## Effect of biaxial strain in the (110) plane on the density of Si2Sn (I-4m2), with a target value in view

Question: what biaxial strain in the (110) plane gives Si2Sn (I-4m2) a density of 3.946 g/cm³, within 0.008 g/cm³? The runs below use r2SCAN as implemented in VASP. Runs are available at -1.6, -0.8, 0, +0.8 and +1.6 % and at no other settings.

The first run, at 0 %, gives 3.932 g/cm³. The value so far is too low. Since stretching a crystal usually lowers its density, I moved to −1.6 %, which gives 4.010 g/cm³. Runs at −1.6 % and 0 % enclose the target, so I go to −0.8 %. It gives 3.970 g/cm³. I stop here without a hit. The target, 3.946 g/cm³, falls between the results for the adjacent settings −0.8 % and 0 %, and neither result is close enough. I record 0 % as the closest, with 3.932 g/cm³, and a linear estimate of about −0.29 % for the point where 3.946 g/cm³ would be reached.